A search over pressure for a given minimum direct gap in W3MoSe3S5 (Pm)

The question is at which pressure the minimum direct gap of W3MoSe3S5 (Pm) reaches 1.123 eV, to within 0.010 eV. We answer it by calculation with rev-vdW-DF2 in Quantum ESPRESSO. We should keep in mind that runs can only be made at the following settings: 0, 2, 4, 6 and 8 GPa.

We begin at 0 GPa and obtain 1.311 eV. With the first run at one end of the range and its value too high, there is only one direction left to search. 2 GPa comes next and yields 1.237 eV. From a linear estimate based on the last two runs, the target should lie near 5.1 GPa. The run at 6 GPa, as close as the settings allow, gives 1.127 eV. That meets the tolerance, and we can stop after three runs.